### The entropy at 298 K of PtAs2 (Pa-3) as a function of share of Pt replaced by Pd

I now ask what share of Pt replaced by Pd brings the entropy at 298 K of PtAs2 (Pa-3) to 29.91 J/(K·mol of atoms), allowing a tolerance of 0.06 J/(K·mol of atoms). To find out, I carried out a series of PBEsol calculations in VASP 6.6.1. The available data are limited to the settings 0, 25, 50, 75 and 100 %.

A first calculation at 75 % yields 30.47 J/(K·mol of atoms). As the value is too high and its dependence on the setting is not yet known, I made a second run at 25 %. It gives 29.93 J/(K·mol of atoms). That is close enough to 29.91 J/(K·mol of atoms), and the search is complete.